Goal: a band gap of 0.638 eV, within 0.100 eV, among 8 crystals that contain aluminium. One candidate per run, calculated with BLYP in Quantum ESPRESSO. The structures were relaxed beforehand with r2SCAN.

The mean atomic mass is available for all candidates beforehand:

```
candidate    structure  mean atomic mass (u)
GaAlN2           P-4m2                  31.2
AlGaIn4P6         P3m1                  61.8
InAlN2           I-42d                  42.5
AlGa2Ag3O6        C2/m                  48.8
ScAlN2             R3m                  25.0
Al4Co2AgRu      I4/mmm                  54.3
TaNbAl10Pt4       Cmmm                  82.7
InAlN2            P3m1                  42.5
```

In earlier results on crystals that contain aluminium, mean atomic masses and band gaps mostly move in opposite directions, a higher mean atomic mass going with a smaller band gap. The search relies on this.

Run 1: AlGa2Ag3O6, giving 1.087 eV. This is too high, so the next candidate has a higher mean atomic mass: AlGaIn4P6, with 61.8 u. It gives 0.622 eV. The crystal therefore meets the target 0.638 eV, which completes the search.